The task is to find, among 12 crystals that contain lead, one with a volume per atom of 14.192 Å³, within 0.700 Å³. Candidates are calculated one by one with r2SCAN in GPAW 26.7.0.

Known beforehand: the mean atomic mass of every candidate.

| candidate | structure | mean atomic mass (u) |
|---|---|---|
| Ga5GePb2 | P3m1 | 104.5 |
| HfNbPb2O6 | P4/mmm | 78.2 |
| MgPb2Se2S | P3m1 | 104.8 |
| Cs2CdPbBr6 | P4/mmm | 106.5 |
| SnPbSeS | R3m | 109.2 |
| LaCoPb2 | Cmcm | 153.1 |
| PbSbS2 | P6_3/mmc | 98.3 |
| HgPbS2 | R-3m | 118.0 |
| Sr3Zr2PbO9 | P4/mmm | 53.1 |
| BaMg2Pb | P4/mmm | 98.3 |
| SiSnPbC | P3m1 | 91.5 |
| Si3PbO8 | Immm | 35.0 |

Earlier results for crystals that contain lead show a trend. Those with a higher mean atomic mass mostly have a larger volume per atom. This guides the choice.

1. The first candidate is Cs2CdPbBr6. Its volume per atom comes out at 38.081 Å³.
2. Too high. Next comes a crystal with a lower mean atomic mass, Si3PbO8 (35.0 u). Result: 9.326 Å³.
3. Linear estimate from the last two results: a mean atomic mass of about 47.1 u. The nearest remaining candidate is Sr3Zr2PbO9 (53.1 u). Result: 14.456 Å³.

This crystal matches the target 14.192 Å³. The search stops after three runs.